For In (I4/mmm), the strain along [110] under uniaxial stress is sought at which the mean nearest-neighbour distance equals 3.229 Å to within 0.002 Å. The calculations use r2SCAN in the unnamed code. The available settings are limited to -0.8, 0, +0.8 and +1.6 %, and no runs can be made at other values.

At 0 %, the first calculation yields 3.210 Å. As stretching a crystal usually moves its atoms apart, and the present result is too low, the setting +0.8 % lies on the appropriate side. Its run gives 3.219 Å. By a linear estimate from the last two runs, the target lies near +1.69 %. The closest available setting, +1.6 %, gives 3.229 Å. The target is 3.229 Å, and this result falls within the tolerance. The search ends after three runs.